Screening crystals that contain tungsten for a target Young's modulus

The search covers 10 crystals that contain tungsten. For each candidate, UPET calculates the Young's modulus with PET-OMAD-S. The target is 295.0 GPa, with a tolerance of 7.0 GPa.

Earlier calculations give the formation energy for every candidate. They are listed below.

| candidate | formation energy (eV/atom) |
|---|---|
| Hf3W3C5N (P31m) | -0.41 |
| PtWMo2 (P4/mmm) | -0.07 |
| W2Ge3 (I4/mmm) | 0.13 |
| VWC (I-4m2) | -0.21 |
| Ta4NbWC6 (P3m1) | -0.53 |
| ZrTiTa2W2 (Pmna) | 0.17 |
| W2MoSi4Ge2 (Cm) | -0.35 |
| HfTaWC3 (Imm2) | -0.54 |
| Ta3W3C5 (Cm) | -0.32 |
| WMoSi2Ge2 (Cmmm) | -0.30 |

Among crystals that contain tungsten, a higher formation energy mostly goes with a lower Young's modulus. The search uses this to choose the next candidate.

The first calculation is for Ta4NbWC6. The Young's modulus is 382.5 GPa.

The result lies above the target. The search moves to a higher formation energy. The next candidate is WMoSi2Ge2, with -0.30 eV/atom. It yields 354.1 GPa.

The target is lower than this result. The next choice is PtWMo2, whose formation energy is higher, at -0.07 eV/atom. It gives 296.5 GPa.

This crystal meets the tolerance. The search among candidates is complete.